I sought, among 12 crystals of space group C2/m that contain selenium, a crystal with a density of 4.576 g/cm³ within 0.100 g/cm³. The density was computed with PET-OMat-S in UPET 0.3.1, one candidate at a time.

The table below gives the mean atomic mass of every candidate, which was known before the search began.

| candidate | mean atomic mass (u) |
|---|---|
| Cd2SeS | 84.0 |
| Nb5Se2S2 | 76.3 |
| Sn6Te3Se2S | 107.1 |
| Pb6SeS5 | 123.5 |
| Sn4TeSe2S | 99.1 |
| Pd3Bi2Se2 | 127.9 |
| Sc2Ge3Te3Se3 | 84.3 |
| Cd2TeSe | 107.8 |
| Mg6Te5Se | 71.9 |
| Ge2SnSe3 | 83.5 |
| ZrPtSn2Se8 | 96.3 |
| Mg5SeS4 | 32.9 |

Earlier results for crystals of space group C2/m that contain selenium show that those with a higher mean atomic mass mostly have a higher density. I use this to guide the choice of the next candidate.

The first candidate is Pb6SeS5, with a density of 7.439 g/cm³.

Since the value exceeds the target, the next candidate should have a lower mean atomic mass. I chose Nb5Se2S2 (76.3 u) and obtained 6.919 g/cm³.

The result is above the target. Moving to a lower mean atomic mass, I took Mg5SeS4, at 32.9 u, which gives 2.959 g/cm³.

Too low. The next choice is therefore Mg6Te5Se, with a higher mean atomic mass of 71.9 u. Its result is 4.644 g/cm³.

With this, I have found the crystal sought. The search took four runs.